Screening of crystals that contain aluminium for a chosen value of the longitudinal speed of sound

Which of 13 crystals that contain aluminium reaches a longitudinal speed of sound of 9.7 km/s within 0.2 km/s? I address this with PBEsol calculations in VASP, one candidate after another.

Below, the candidates are listed with their mean atomic mass, which is already known.

| candidate | structure | mean atomic mass (u) |
|---|---|---|
| Al2GaSb2As | Cm | 74 |
| Al2BiAs | P-4m2 | 84 |
| RbAlC2O6 | R-3 | 23 |
| LaYAl2O6 | P4/mmm | 38 |
| Al2GaInO6 | Cm | 33 |
| Al3SbAsP | Imm2 | 51 |
| CsAlF4 | I-4m2 | 39 |
| ScAl3O6 | R3 | 22 |
| Al3Ga3SbAs3P2 | Cm | 58 |
| Al3Co2Rh | P-3m1 | 50 |
| ZrAlC2 | R-3m | 36 |
| Al2InPN2 | P3m1 | 38 |
| Al2B2PN3 | Pm | 19 |

Since earlier results for crystals that contain aluminium mostly pair a higher mean atomic mass with a lower longitudinal speed of sound, I use the mean atomic mass to pick which candidate to try.

The first candidate is RbAlC2O6, for which I obtain 5.9 km/s. Since the value is too low, the next candidate should have a lower mean atomic mass. I take Al2B2PN3 (19 u), which yields 10.5 km/s. A straight line through the last two results puts the target at a mean atomic mass of about 20 u. Of the remaining candidates, ScAl3O6 (22 u) comes closest and gives 9.7 km/s. This crystal matches the target of 9.7 km/s within the tolerance, so it is the one I was looking for. The search took three runs.